## Films with (11-20) faces: search for a set ionisation energy

The aim was to find which of 14 films with (11-20) faces had an ionisation energy of 5.25 eV, within 0.10 eV. The ionisation energy was calculated with PBE in GPAW, one candidate at a time. Earlier calculations had already given the band gap of every candidate. These values were as follows.

| candidate | crystal structure | film | band gap (eV) |
|---|---|---|---|
| AlBiO3(11-20) | R3c | 10.8 Å | 2.367 |
| CdS(11-20) | wurtzite | 4.2 Å | 2.314 |
| GaInP2(11-20) | R3m | 8.1 Å | 1.454 |
| Al2CS(11-20) | R-3m | 9.6 Å | 0.147 |
| Li2ICl(11-20) | R-3m | 8.0 Å | 3.950 |
| LiCl(11-20) | wurtzite | 13.7 Å | 5.870 |
| Sn2TeSe(11-20) | R-3m | 4.4 Å | 1.090 |
| In3AsP2(11-20) | P3m1 | 8.5 Å | 1.071 |
| ZnCd2Te3(11-20) | P3m1 | 4.6 Å | 2.031 |
| Cd2HgSeS2(11-20) | P3m1 | 6.4 Å | 1.323 |
| GeTe(11-20) | R3m | 4.2 Å | 0.534 |
| NaHClF(11-20) | R3m | 4.1 Å | 5.303 |
| Mg2PBr(11-20) | R3m | 8.5 Å | 1.204 |
| Li4CdP2(11-20) | R-3m | 4.4 Å | 1.360 |

Among films with (11-20) faces, a larger band gap had mostly gone with a higher ionisation energy in earlier results, and the candidates were chosen accordingly.

First, In3AsP2(11-20) was calculated, giving 5.12 eV. The value lay below the target. Cd2HgSeS2(11-20), with a larger band gap of 1.323 eV, was calculated next and gave 5.72 eV. A result that high called for a smaller band gap. The next candidate, Sn2TeSe(11-20), with a band gap of 1.090 eV, gave 4.78 eV. The result fell short of the target, and Mg2PBr(11-20), whose band gap was 1.204 eV, was chosen for its larger band gap. It gave 5.22 eV. This crystal was the one sought, and no further candidates were examined.